## Screening crystals that contain cobalt by Debye temperature

This search covers 15 crystals that contain cobalt. The goal is a Debye temperature of 635.38 K, within 10.00 K. Each candidate is calculated in turn with PBEsol in Quantum ESPRESSO 7.5.

The following values of the volume per atom were calculated earlier. There is one per candidate.

| candidate | structure | volume per atom (Å³) |
|---|---|---|
| Na2GaCoO4 | C2/m | 9.8 |
| HfCoSi | half-Heusler | 15.6 |
| V3Co | Pm-3n | 12.1 |
| MnCoS | half-Heusler | 12.7 |
| ZrCoP | half-Heusler | 14.9 |
| CoRuSi2 | P4/mmm | 11.4 |
| KCoF3 | cubic perovskite | 13.1 |
| Co3PdSi4 | R3 | 11.4 |
| ZrCoSb | half-Heusler | 18.2 |
| CoBi | NiAs type | 18.1 |
| NbCo2Rh | P4/mmm | 12.5 |
| ScHfCo4Si4 | Cmmm | 13.1 |
| FeCo3 | Cu3Au type | 10.6 |
| Al3Co | Cu3Au type | 13.3 |
| Be5Co | F-43m | 7.9 |

Earlier results for crystals that contain cobalt show a trend. Those with a larger volume per atom mostly have a lower Debye temperature. This trend guides the choice of candidates. The first candidate is KCoF3. Its Debye temperature comes out as 401.81 K. This is too low. So a crystal with a smaller volume per atom is next: Na2GaCoO4, with 9.8 Å³. It gives 641.12 K. This matches the target of 635.38 K within the tolerance. The search ends with this crystal.